Calculations with PBEsol in VASP 6.6.1 were used to find, among 12 crystals that contain niobium, one whose effective electron mass is 0.314 mₑ, within 0.040 mₑ. One candidate was calculated at a time. For each candidate the band gap was known beforehand from earlier calculations, as shown in the following table.

| candidate | structure | band gap (eV) |
|---|---|---|
| Ta3NbRu4Sb4 | P-43m | 0.469 |
| TaNbAg2O6 | R-3 | 1.367 |
| NbSbS4 | I-4 | 0.528 |
| KNaTaNbO6 | Pmmm | 1.824 |
| Ta2NbAsO10 | Cm | 2.296 |
| LaNbPb2O6 | Amm2 | 2.425 |
| TaNbP2O10 | P4mm | 3.070 |
| ZrHfNbAlO8 | I-4 | 2.955 |
| KNaTaNbO6 | F-43m | 1.828 |
| BaSr2Zr2Nb2O12 | R3m | 2.173 |
| Sr3NbGaO7 | I4mm | 0.468 |
| NbBiO4 | I4_1/amd | 2.706 |

For crystals that contain niobium, a larger band gap has been found in earlier results to go mostly with a larger effective electron mass. The choice was guided by this.

1. The first calculation was done for ZrHfNbAlO8 and gave an effective electron mass of 1.330 mₑ.
2. Too high a result was obtained, and the next candidate, Ta3NbRu4Sb4, was picked for its smaller band gap of 0.469 eV. Its result is 0.297 mₑ.

The target of 0.314 mₑ is met within the tolerance, so this crystal is the one that was sought.